Which biaxial strain in the (110) plane puts the density of states near the Fermi level of AlFe (CsCl type) at 1.029 states/eV per atom, within 0.004 states/eV per atom? Calculations with PBE in VASP settle it. The crystal structures used here were relaxed with PBEsol first. Runs are only available at -2, -1, 0, +1 and +2 %.

First run at 0 %, result 1.068 states/eV per atom. That is too high, and one run doesn't tell which way to go, so I tried −1 %: 1.049 states/eV per atom. Drawing a straight line through the last two results gives about −2.1 %. At −2 %, the closest setting, the result is 1.032 states/eV per atom. That meets the target of 1.029 states/eV per atom within the tolerance, so no further runs are needed.